The search is among 8 crystals that contain potassium. The target is a minimum direct gap of 5.825 eV, within 0.200 eV. Calculations are made singly, with r2SCAN+D3(BJ) in GPAW. For the structures, an earlier relaxation with PBEsol was used.

The candidates are listed below, with their known mean atomic mass.

```
candidate  structure  mean atomic mass (u)
KBa2BrO6       Fm-3m                    49
K2GaInCl6      Fm-3m                    48
K2HgCl2F2     I4/mmm                    55
KCl        rock salt                    37
KAgCl2            Cm                    54
K2MgCl2F2     I4/mmm                    30
KAg2PS4        I-42m                    52
K2CdCl2F2     I4/mmm                    43
```

Earlier results are available for crystals that contain potassium. They show that those with a higher mean atomic mass mostly have a smaller minimum direct gap, and the candidates are chosen accordingly. The first candidate is KAgCl2. Its minimum direct gap comes out as 2.436 eV. The result is too low. A lower mean atomic mass is therefore sought. KCl is chosen (37 u), and it gives 5.953 eV. This crystal is accordingly the one looked for, and no further crystals are examined.